### A search among crystals of four elements for a given mean nearest-neighbour distance

The goal is a mean nearest-neighbour distance of 2.4833 Å, within 0.0300 Å, among 11 crystals of four elements. The candidates are calculated one by one with r2SCAN in VASP. Below, each candidate is shown with its mean atomic mass, known beforehand.

| candidate | mean atomic mass (u) |
|---|---|
| Cd4Te2SeS (P-42m) | 102 |
| HfGeSn4N8 (Pm) | 60 |
| AlCoCuRu (P4mm) | 63 |
| Cd2SiSnAs4 (Fmm2) | 84 |
| Sc4In2BN7 (I4mm) | 37 |
| Ag5PS4Cl2 (Amm2) | 64 |
| YSc6GaN8 (C2) | 34 |
| Sc2AsPO8 (I-4m2) | 27 |
| Zn3Hg3Te5S (P3m1) | 122 |
| AlGa5Sb4As2 (Cm) | 84 |
| TiMoCN (R3m) | 42 |

Earlier results for crystals of four elements show that those with a higher mean atomic mass mostly have a larger mean nearest-neighbour distance, and this guides which candidate to try next.

A first calculation for Cd4Te2SeS gives a mean nearest-neighbour distance of 2.6584 Å. Because the result is too high, we choose Cd2SiSnAs4 next, whose mean atomic mass of 84 u is lower. Its value is 2.4785 Å. That matches the target of 2.4833 Å closely enough, and this crystal is the one the search was after.